The question was which of 14 crystals of four elements has a band gap of 1.637 eV, within 0.100 eV. The band gap was calculated with SCAN in VASP 6.6.1, for one candidate at a time. The crystal structures had been relaxed with PBEsol before these calculations were made.

Known values of the mean atomic mass for all candidates are listed below.

```
candidate,mean atomic mass (u)
BaZrFe2O6 (R3),43.62
GaInAsN (P3m1),68.37
YScAlN3 (P3m1),33.81
HfSi3Pb2N8 (C2),56.37
LiNb2AgO6 (R32),39.66
Mg2CrSO8 (Amm2),21.72
RuSnPb2O6 (I4/m),73.02
Ba2NbAlO6 (P4/mmm),49.05
BaCaAu2Si2 (Pmm2),104.59
Ca2TiSnO6 (P4mm),34.27
NbGaSe2O2 (Cmmm),58.76
BaSrCa2F8 (P2/m),38.09
Li2TaNbSe6 (R3),76.16
LiZnPS4 (I-4),33.08
```

Among crystals of four elements, earlier results indicate that the band gap is mostly smaller where the mean atomic mass is higher. This served as a guide in the search. The first candidate taken was BaSrCa2F8, and its band gap came out as 7.134 eV. The result exceeded the target, and BaCaAu2Si2, whose mean atomic mass was 104.59 u, was chosen for its higher mean atomic mass. It gave 0.000 eV. To bring the result up, Li2TaNbSe6 was taken next, as its mean atomic mass of 76.16 u is lower. It gave 0.544 eV. Too low a result was obtained, and the next candidate, GaInAsN, was picked for its lower mean atomic mass of 68.37 u. Its result is 0.000 eV. The rule of thumb did not hold for GaInAsN: its result lies further from the target. So more than the mean atomic mass counts, and further candidates were calculated. To bring the result up, Ba2NbAlO6 was taken next, as its mean atomic mass of 49.05 u is lower. It gave 0.676 eV. To bring the result up, LiNb2AgO6 was taken next, as its mean atomic mass of 39.66 u is lower. It gave 1.585 eV. This agrees with the target of 1.637 eV within the tolerance, and the search was concluded with this crystal. In total, six runs were made.